Task: among 12 films with (010) faces that contain copper, identify one whose work function is 4.3 eV to within 0.1 eV. The work function is obtained with PBE calculations in the unnamed plane-wave code, one crystal at a time.

We begin with the mean nearest-neighbour distance of each candidate, known from earlier calculations.

```
candidate         crystal structure                     film  mean nearest-neighbour distance (Å)
Al3Cu4AgPt2(010)                 Cm                    6.3 Å                                 2.51
Al2NiCu(010)                     Cm                    8.7 Å                                 2.46
AlNiCu(010)                      Cm                    8.2 Å                                 2.43
Mg3Zn4Cu2O9(010)                  –  15 Å, Cu at the surface                                 1.95
Al6CuAg(010)                      –  12 Å, Cu at the surface                                 2.65
LiZrNbCu(010)                  Pmm2                    6.5 Å                                 2.66
Fe6CoCu(010)                      –   8 Å, Cu at the surface                                 2.43
Ti5Cu2Si3(010)                    –   9 Å, Cu at the surface                                 2.47
CuAuSn8(010)                   C222                   18.3 Å                                 2.80
CaLaCu4Ge4(010)                C2/m                    8.4 Å                                 2.57
CuAsS(010)                     Pnma                    3.8 Å                                 2.23
InCu2Au2Sn3(010)                  –  11 Å, In at the surface                                 2.67
```

Earlier results suggest that, for films with (010) faces that contain copper, a larger mean nearest-neighbour distance usually comes with a smaller work function, so we choose accordingly. First, CaLaCu4Ge4(010): 4.0 eV. Since the value falls short of the target, we choose a smaller mean nearest-neighbour distance: AlNiCu(010) (2.43 Å), which gives 4.3 eV. This is the crystal we were looking for, so the search ends here.